The task is to find, among 9 films that contain scandium, a crystal with a minimum direct gap of 1.044 eV, within 0.060 eV. Candidates are calculated one after another with PBEsol in VASP. The table below lists the mean nearest-neighbour distance of every candidate, taken from earlier calculations.

| candidate | crystal structure | film | mean nearest-neighbour distance (Å) |
|---|---|---|---|
| ScAl2InN4(110) | Imma | 10.8 Å | 2.080 |
| ScGa2N3(10-10) | – | 8 Å, Sc at the surface | 1.946 |
| ScN(110) | rock salt | 6.3 Å | 2.069 |
| Sc2Al3InN6(10-10) | P31m | 9.8 Å | 1.913 |
| YSc2InN4(010) | C2/m | 6.6 Å | 2.109 |
| ScCuS2(11-20) | P3m1 | 9.3 Å | 2.296 |
| ScAl3N4(11-20) | P3m1 | 6.4 Å | 1.855 |
| LaScO3(100) | Pnma | 5.8 Å | 2.072 |
| Li2ScBiS4(010) | C2/m | 5.7 Å | 2.473 |

Since earlier results for films that contain scandium show that a larger mean nearest-neighbour distance mostly comes with a smaller minimum direct gap, the candidates are chosen with this in mind.

We begin with ScAl3N4(11-20), which gives 2.647 eV.

This is too high, so a crystal with a larger mean nearest-neighbour distance is chosen next: YSc2InN4(010), with a mean nearest-neighbour distance of 2.109 Å. It gives 1.064 eV.

Since this is within the tolerance, this crystal is the one that was looked for.